### Identifying, among crystals that contain sulfur, a crystal with a given effective hole mass

Among 13 crystals that contain sulfur, a crystal with an effective hole mass of 0.514 mₑ, within 0.030 mₑ, was sought by calculating the effective hole mass of one candidate after another with PBE+D3(BJ) in VASP. Earlier calculations give the band gap for each candidate, as shown below.

| candidate | structure | band gap (eV) |
|---|---|---|
| W3MoS4O4 | Cm | 0.8 |
| GaInSeS | P6_3mc | 0.6 |
| Li2Bi2SO3 | Imm2 | 1.4 |
| WS2 | P6_3/mmc | 0.9 |
| Ga2In2TeS3 | Cm | 0.7 |
| As2S3 | P-1 | 1.6 |
| BiSb3S6 | Cm | 0.3 |
| HfSn4S10 | C2/m | 0.8 |
| AlPTe2S2 | C2 | 0.5 |
| Mo4Se7S | Cm | 0.7 |
| Sb4S3O3 | C2 | 1.5 |
| GaInSeS | Pm | 0.7 |
| AlGaIn4Se3S3 | Cm | 1.3 |

The choice was guided by earlier results for crystals that contain sulfur, in which a larger band gap usually accompanied a larger effective hole mass.

Starting with Ga2In2TeS3, the calculation gives an effective hole mass of 0.330 mₑ. Since the value falls short of the target, the next candidate is WS2, whose band gap is larger at 0.9 eV. Its result is 0.634 mₑ. Since the value exceeds the target, the next candidate is W3MoS4O4, whose band gap is smaller at 0.8 eV. Its result is 0.525 mₑ. Its result meets the target of 0.514 mₑ within the tolerance, which identifies it as the crystal sought.